## Finding the strain along [110] under uniaxial stress at which Zn6SeS5 (P-4m2) has the mean nearest-neighbour distance we want

Here is the question. At which strain along [110] under uniaxial stress does the mean nearest-neighbour distance of Zn6SeS5 (P-4m2) reach 2.369 Å, within 0.001 Å? We answer it with Stillinger-Weber calculations in LAMMPS. Nothing between the listed points is computed. The available settings are 0, +1.5, +3 and +4.5 %.

We start at 0 %. The result is 2.356 Å. The value came out too low. What we know is that stretching a crystal usually moves its atoms apart. So +3 % is the sensible next step. It gives 2.364 Å. Use the last two points for a linear estimate. That gives about +4.9 %. The available setting nearest to it is +4.5 %, with 2.369 Å. That result falls inside the tolerance. The search ends here, with three runs in total.